Using LDA in PySCF, the band gap is calculated for one candidate after another, in order to find which of 13 crystals that contain lithium reaches 5.139 eV within 0.200 eV. The geometries used here come from a relaxation carried out beforehand with PBEsol.

The following table gives the mean atomic mass of all candidates, as known beforehand.

| candidate | mean atomic mass (u) |
|---|---|
| LiCdN (half-Heusler) | 44.5 |
| Li3BiS3 (R3c) | 46.6 |
| LiPd2Bi (Pm-3m) | 107.2 |
| LiGa2AgO4 (P3m1) | 39.8 |
| Li2SiO3 (Cmc2_1) | 15.0 |
| LiPd2Bi (Heusler) | 107.2 |
| Li3BiTe3 (R3c) | 87.5 |
| LiAg3 (I4/mmm) | 82.6 |
| BaLiAs (P6_3/mmc) | 73.1 |
| Li2TaNbO6 (R-3) | 38.4 |
| Li2O (antifluorite) | 10.0 |
| NaLi5P2 (P3m1) | 15.0 |
| Li3As (Cu3Au type) | 23.9 |

Among crystals that contain lithium, the band gap has in earlier results mostly fallen as the mean atomic mass rises, and the search is guided accordingly.

The first crystal calculated is BaLiAs, with a result of 0.705 eV. To raise the result, the search moves to a lower mean atomic mass: Li2O, with 10.0 u, gives 5.064 eV. The search is thus complete: this crystal meets the requirement within the tolerance.